Which of 10 films with (110) faces that contain silicon has a work function of 4.472 eV, within 0.050 eV? Candidates are calculated one after another with PBEsol, run in GPAW. The candidates and their mean nearest-neighbour distance, taken from earlier calculations:

```
candidate,crystal structure,film,mean nearest-neighbour distance (Å)
TiVSi4(110),F222,8.1 Å,2.4597
W3Mo2Si10(110),–,"11 Å, Mo at the surface",2.5396
WSi2(110),I4/mmm,6.8 Å,2.5306
ScNbSi4(110),F222,4.2 Å,2.5109
RuSi(110),CsCl type,8.2 Å,2.4746
NbWSi4(110),–,"9 Å, Nb at the surface",2.5784
Si5Pb(110),C2/m,11.6 Å,2.3928
VNiSi(110),half-Heusler,9.6 Å,2.3044
CoCuSi(110),–,"8 Å, Cu at the surface",2.2517
MoSi2(110),I4/mmm,13.5 Å,2.5529
```

Among films with (110) faces that contain silicon, a larger mean nearest-neighbour distance has mostly gone with a smaller work function in earlier results. The choice is guided by this. First candidate: Si5Pb(110). Result: 4.957 eV. Above target, so the next candidate has a larger mean nearest-neighbour distance: ScNbSi4(110) at 2.5109 Å, giving 3.701 eV. From a straight line through the two latest results, a mean nearest-neighbour distance of about 2.4384 Å is expected to meet the target. TiVSi4(110), with 2.4597 Å, is nearest among the remaining ones. Result: 4.196 eV. Result of the search: no match. The mean nearest-neighbour distance of the wanted crystal is bounded by the results so far and by the search rule to the range from 2.3928 Å to 2.4597 Å. The untried candidates include no crystal in this range. The closest value, 4.196 eV, was obtained for TiVSi4(110).